Calculations with RPBE, performed in ABINIT, are used to determine the biaxial strain in the (001) plane at which the mean nearest-neighbour distance of C (diamond) equals 1.5682 Å to within 0.0010 Å. Calculations are available only at the following settings: -1.6, -0.8, 0, +0.8 and +1.6 %.

Starting at 0 %, one obtains 1.5527 Å. So far the value is too low. It is known that stretching a crystal usually moves its atoms apart. The search therefore moves to +0.8 %, and the result is 1.5601 Å. A straight line through the last two results reaches the target at about +1.68 %. The nearest available setting, +1.6 %, gives 1.5675 Å. The target of 1.5682 Å is thereby met within the tolerance, and the search stops here.